# Finding the strain along [001] under uniaxial stress that gives TiWSi4 (Amm2) a target density of states near the Fermi level

The task is to find the strain along [001] under uniaxial stress at which TiWSi4 (Amm2) has a density of states near the Fermi level of 0.528 states/eV per atom, to within 0.005 states/eV per atom. The calculations use r2SCAN in GPAW 26.7.0. Only -3.6, -2.4, -1.2 and 0 % can be chosen as settings for a run.

We begin with -2.4 %, which gives 0.462 states/eV per atom.

The value is below the target, but one run does not show the direction. So we try 0 %, which gives 0.531 states/eV per atom.

This matches the target of 0.528 states/eV per atom within the tolerance, so the search stops after two runs.